### Finding a target minimum direct gap among crystals that contain oxygen

We calculate the minimum direct gap of 15 crystals that contain oxygen one after another, with r2SCAN+rVV10 in VASP, until one lands within 0.100 eV of 1.718 eV. All structures were relaxed with r2SCAN+D3(BJ) before these calculations. For every candidate, the mean atomic mass is known in advance:

\begin{tabular}{lrr}
\hline
candidate & structure & mean atomic mass (u) \\
\hline
H10C14SNO & P2\_1/c & 9 \\
MgSn5O6 & Pmm2 & 59 \\
CdSnO2 & P4mm & 66 \\
Tl2O & R-3m & 142 \\
Ge3Sb2O9 & P6\_3/m & 43 \\
Mg3H4O5 & P-3m1 & 13 \\
TiP2O6F2 & P-3m1 & 22 \\
MgSnO2 & P4mm & 44 \\
ZnCdH4O4 & P2/m & 25 \\
MgSn3O4 & I4mm & 56 \\
TiAs2O6F2 & P-3m1 & 30 \\
Hg3SO6 & P3\_121 & 73 \\
Bi2Se2O & P4/nmm & 118 \\
Hg2SO4 & P2/c & 71 \\
ZnCdSn2O4 & Imm2 & 60 \\
\hline
\end{tabular}

Among crystals that contain oxygen, earlier results show that a higher mean atomic mass mostly goes with a smaller minimum direct gap. This guides the choice. The first candidate is Bi2Se2O, with a minimum direct gap of 0.972 eV. The value is too low. Next comes Hg3SO6, with a lower mean atomic mass of 73 u, and it gives 1.131 eV. The result falls short of the target. We move to a lower mean atomic mass and pick MgSn3O4 (56 u), which gives 1.865 eV. By a straight line through the last two results, the target lies near a mean atomic mass of 59 u. Closest among those left is MgSn5O6 with 59 u, and it gives 1.774 eV. This is the crystal sought. The search takes four runs in all.